Our task is to find the pressure at which CdAs2 (I4_122) has a minimum optical phonon frequency of 49.2 cm⁻¹, within 0.4 cm⁻¹. Calculations with PBEsol, run in VASP 6.6.1, will answer it. We can carry out runs at 0, 1.5, 3 and 4.5 GPa and at no other settings.

The search opens with a run at 0 GPa, which gives 50.0 cm⁻¹.

An extreme setting was used first, and it produced a value above what we want. The search can only go one way from there. The next run, with 3 GPa, gives 44.0 cm⁻¹.

With the target between the values at 0 GPa and 3 GPa, the next setting is 1.5 GPa. There we find 48.2 cm⁻¹.

The search ends without a match. Of the two neighbouring settings 0 GPa and 1.5 GPa, whose results enclose 49.2 cm⁻¹, 0 GPa comes closest with 50.0 cm⁻¹, though still outside the tolerance. If we draw a straight line between the two results, it meets the target at about 0.7 GPa.